Finding the share of Si replaced by Ge at which Si (diamond) reaches a target band gap

The task is to find the share of Si replaced by Ge at which Si (diamond) has a band gap of 0.357 eV, to within 0.020 eV. Each run uses PBEsol in GPAW. Runs can only be done at 0, 37.5, 62.5, 75 and 100 %. Nothing in between is available.

Starting at 0 %, the calculation returns 0.469 eV. With the first run at an extreme setting giving too high a value, there was only one way to go, and 37.5 % was run next, giving 0.388 eV. A straight line through the last two runs reaches the target at about 52 %. The nearest available setting is 62.5 %, which gives 0.301 eV. Between the neighbouring settings 37.5 % and 62.5 % the result passes 0.357 eV, yet neither lands within the tolerance. 37.5 % is nearer, at 0.388 eV. By straight-line interpolation, the target would be reached at about 46 %.